### Screening films with (100) faces for a target ionisation energy

We search 11 films with (100) faces for one with an ionisation energy of 8.701 eV (to within 0.100 eV), calculating candidates one by one with LDA in SIESTA. Before the calculations, the structures were relaxed using PBEsol.

We start from the band gap of the candidates, as found in earlier calculations.

| candidate | crystal structure | film | band gap (eV) |
|---|---|---|---|
| SiO2(100) | Pna2_1 | 5.1 Å | 5.83 |
| Al2GaP3(100) | I-4m2 | 7.7 Å | 1.22 |
| YScO3(100) | C2/m | 5.8 Å | 3.85 |
| LiMnPO4(100) | I-4 | 7.2 Å | 1.35 |
| ScInO3(100) | C2/m | 23.0 Å | 2.02 |
| TaAlO4(100) | C2/m | 11.6 Å | 3.75 |
| LiNiO2(100) | C2/m | 4.7 Å | 0.17 |
| GeSn2C(100) | Pmn2_1 | 3.9 Å | 0.77 |
| Mg5TeS4(100) | I-4m2 | 4.1 Å | 1.32 |
| YSc2InN4(100) | I-4m2 | 9.3 Å | 0.97 |
| HfO2(100) | Pca2_1 | 10.4 Å | 3.99 |

For films with (100) faces, earlier results suggest that the ionisation energy is mostly higher where the band gap is larger, and the search follows this trend.

LiMnPO4(100) comes first, and its ionisation energy is 5.860 eV. The result is below the target. Next is YScO3(100), with a larger band gap of 3.85 eV, giving 5.878 eV. The value is too low, and SiO2(100), having a larger band gap of 5.83 eV, is therefore examined. It gives 8.729 eV. That matches the target of 8.701 eV, so this is the crystal sought.